We search 12 crystals of four elements for a minimum direct gap of 1.265 eV, with a tolerance of 0.100 eV, calculating one candidate at a time with PBEsol in VASP 6.6.1.

Earlier calculations have already provided the volume per atom for all the candidates, which are listed here.

\begin{tabular}{lrr}
\hline
candidate & structure & volume per atom (Å³) \\
\hline
Ca2YInSe5 & Cmc2\_1 & 25.064 \\
ZrSiGe2O8 & C2 & 16.919 \\
CsGeI2Br & Pmm2 & 38.456 \\
MgZn2CdSe4 & P3m1 & 24.780 \\
MgNbVO6 & Cm & 11.586 \\
RbIn2AgBr8 & P-1 & 30.792 \\
ZrHfTi2O8 & I-4 & 10.529 \\
SrZrSeO2 & P4/mmm & 18.634 \\
NaLaPb2O6 & I-42m & 14.419 \\
MgZn2SnO4 & Pm & 13.378 \\
ZnCd2SeS2 & I-4m2 & 23.851 \\
GaBAsP & R3m & 16.748 \\
\hline
\end{tabular}

Among crystals of four elements, a larger volume per atom has mostly gone with a smaller minimum direct gap in earlier results. This helps us decide which candidate to try.

The search begins with SrZrSeO2, for which the result is 2.210 eV.

To bring the value down, we pick a crystal with a larger volume per atom: Ca2YInSe5, at 25.064 Å³. This gives 1.327 eV.

This is the crystal we were looking for, so the search stops here.